We want to know at which pressure the elastic constant C12 of YZn (CsCl type) comes to 54.99 GPa, give or take 0.40 GPa. The calculations were done with PBEsol in VASP. Keep in mind that we can run it at 0, 0.5, 1 and 2 GPa, and at no other setting.

At 0 GPa, the first calculation gave 51.28 GPa. The first run was at one end of the available settings, and its result came out too low. That leaves only the settings on one side, so the next run used 0.5 GPa, which gives 53.17 GPa. A straight line through the last two runs reaches the target at about 0.98 GPa. The nearest setting available is 1 GPa, which gave 55.07 GPa. That meets the target within the tolerance, so there was no need to go further. In all, the search used three runs.

For reference, this is the full list of runs, in the same order as they were carried out.

```
pressure (GPa)	C12 (GPa)
0	51.28
0.5	53.17
1	55.07
```